We search 8 films that contain hydrogen for one with an ionisation energy of 4.868 eV to within 0.090 eV. Candidates are calculated one after another using HSEsol in VASP 6.6.1. Prior to these calculations, the structures were relaxed with PBEsol. The band gap of each candidate is known from earlier calculations and is listed in the following table.

| candidate | crystal structure | film | band gap (eV) |
|---|---|---|---|
| Ca2HF3(010) | – | 7 Å, H at the surface | 5.66 |
| K4NiPtH4(110) | P4/mmm | 5.7 Å | 1.23 |
| Na2HCl(11-20) | – | 7 Å, Cl at the surface | 4.24 |
| NaAgH2F4(010) | C2/m | 5.3 Å | 4.78 |
| Na4H2BrCl(11-20) | – | 7 Å, Br at the surface | 4.28 |
| BaH2(001) | Pnma | 7.8 Å | 3.50 |
| Na4H2ClF(11-20) | – | 7 Å, F at the surface | 3.68 |
| Na4H2ICl(11-20) | – | 7 Å, I at the surface | 4.27 |

In films that contain hydrogen, as earlier results show, those with a larger band gap mostly also have a higher ionisation energy. The search is directed accordingly. For Ca2HF3(010), the first candidate, the ionisation energy comes out as 6.601 eV. This is too high, so a crystal with a smaller band gap comes next: Na2HCl(11-20), whose band gap is 4.24 eV. It gives 5.544 eV. A straight line through the last two results puts the target at a band gap of about 3.33 eV. Of the crystals left, BaH2(001) comes nearest, with 3.50 eV, and gives 4.348 eV. From the last two results, a linear estimate suggests a band gap of about 3.82 eV. We therefore calculate Na4H2ClF(11-20), whose band gap of 3.68 eV is the closest left, and obtain 4.684 eV. For the wanted crystal, the guiding rule and the computed results point to a band gap in the range from 3.68 eV to 4.24 eV. None of the candidates not yet tried lies within that range, and so the search stops after the four runs. The nearest value we obtained was 4.684 eV, for Na4H2ClF(11-20).